## Finding the strain along [1-100] under uniaxial stress that gives ScSbTeSe2 (R3m) the desired volume per atom

The aim here is to find the strain along [1-100] under uniaxial stress at which the volume per atom of ScSbTeSe2 (R3m) reaches 26.319 Å³ within 0.010 Å³, using MACE-MPA-0+D3(BJ) calculations in MACE 0.3.16. Runs are available at 0, +0.75, +1.5 and +2.25 % and at no other settings, which means the setting in question can only be one of these.

A first calculation at +2.25 % yields 26.470 Å³. It is known that stretching a crystal usually gives it more volume. With the current value too high, this pointed the search toward +1.5 %, and the run there gave 26.393 Å³. From a straight line through the last two runs, the target should be reached at about +0.78 %. The next run is therefore made at +0.75 %, the nearest setting available, and gives 26.317 Å³. Since the value is within the tolerance, the search ends at this run, having used three runs in total.